Using PBEsol in GPAW 26.7.0, we will calculate the volume per atom of 13 crystals of space group P-3m1 one by one until we find one at 25.5 Å³, allowing a deviation of 0.7 Å³. The mean atomic mass of each candidate is already known, as listed in the table below.

```
candidate    mean atomic mass (u)
Sr3HfTi2O9                     45
Nb6CN2                         66
Fe3Co2Pt                       80
Ag5AuSn6                      121
Al6Ni2Ru                       42
CaMg2Bi2                      101
Al3Co                          35
InAuSn2                       137
Ni6Cu2PdSn3                    78
Ba2NbSbTe6                    125
InPdSn2                       115
AuPd5Sn6                      120
HfTaMoC3                       82
```

Here a trend helps: among crystals of space group P-3m1, a higher mean atomic mass mostly goes with a larger volume per atom, according to earlier results. This guides which candidate to try next.

To start, we calculate HfTaMoC3 and obtain 11.1 Å³. Because the result is too low, we choose InAuSn2, whose mean atomic mass of 137 u is higher. Its result is 25.5 Å³. This time InAuSn2 gives 25.5 Å³, which is within the tolerance. We can stop after two runs.